### Which of the films with (100) faces that contain nickel has the desired maximum atomic spin moment?

Among 13 films with (100) faces that contain nickel, the search is for a crystal with a maximum atomic spin moment of 2.91 μB, allowing 0.09 μB. Each candidate's maximum atomic spin moment is computed in turn with PBE in Quantum ESPRESSO.

Previous calculations have established the density of states near the Fermi level of all the candidates, which are summarised in the table below.

| candidate | crystal structure | film | DOS within 0.2 eV of the Fermi level (states/eV per atom) |
|---|---|---|---|
| Ni3PdPt(100) | – | 8 Å, Pd at the surface | 1.64 |
| Ni3Pd2(100) | C2/m | 7.4 Å | 1.72 |
| Ni5Pd(100) | C2/m | 6.2 Å | 1.97 |
| Co3NiCu2(100) | C2/m | 6.2 Å | 1.29 |
| Ni2Rh3(100) | C2/m | 7.5 Å | 1.82 |
| Ni3AuPt(100) | – | 8 Å, Au at the surface | 1.58 |
| Ni2Pt(100) | Immm | 6.7 Å | 1.62 |
| Fe2CoNi(100) | I-4m2 | 3.5 Å | 1.01 |
| Ni2Pd(100) | Immm | 6.6 Å | 1.88 |
| MnNi3Pt(100) | – | 8 Å, Mn at the surface | 1.18 |
| Fe2Ni3(100) | C2/m | 10.8 Å | 1.05 |
| CoNiPd(100) | I4mm | 6.6 Å | 1.19 |
| Fe3Ni2(100) | C2/m | 11.6 Å | 1.05 |

Earlier results for films with (100) faces that contain nickel show that those with a higher density of states near the Fermi level mostly have a smaller maximum atomic spin moment, and this guides the choice among the candidates.

Beginning with Co3NiCu2(100), the maximum atomic spin moment is found to be 1.82 μB. Since the value is too low, the next candidate should have a lower density of states near the Fermi level. Fe2CoNi(100), with 1.01 states/eV per atom, gives 2.94 μB. This crystal fulfils the requirement, and no further candidates need to be examined.